**Screening crystals of space group P2/m for a wanted longitudinal speed of sound**

The question here is which of 15 crystals of space group P2/m has a longitudinal speed of sound of 2.8 km/s, within 0.2 km/s. We calculate the longitudinal speed of sound for one candidate at a time with PET-MAD-S 1.6 in UPET 0.3.1.

We already have the mean atomic mass for each candidate, so we list it here:

| candidate | mean atomic mass (u) |
|---|---|
| Nb6CN5 | 53.29 |
| Hf3Nb3CN5 | 74.69 |
| TiTa2NbC4 | 68.84 |
| V6CN5 | 32.31 |
| Ta2NbWSe8 | 105.87 |
| Ge2Sn4Te3Se3 | 103.32 |
| HfTi2NbN4 | 52.89 |
| TiCrRu2O8 | 35.83 |
| TiNbRu2O8 | 39.24 |
| Na2LiSb3S6 | 50.88 |
| Ta6CN5 | 97.31 |
| AgAuPt2 | 173.75 |
| Li3AgB4C4 | 18.33 |
| HfTiRu2O8 | 46.37 |
| CuAu3Bi4 | 186.30 |

Among crystals of space group P2/m, a higher mean atomic mass has mostly gone together with a lower longitudinal speed of sound in earlier results, which helps guide the choice here.

The first candidate, TiNbRu2O8, gives 7.4 km/s. To bring the value down, we choose a crystal with a higher mean atomic mass, namely CuAu3Bi4 (186.30 u). The result is 2.9 km/s. This crystal meets the target of 2.8 km/s within the tolerance, and the search ends.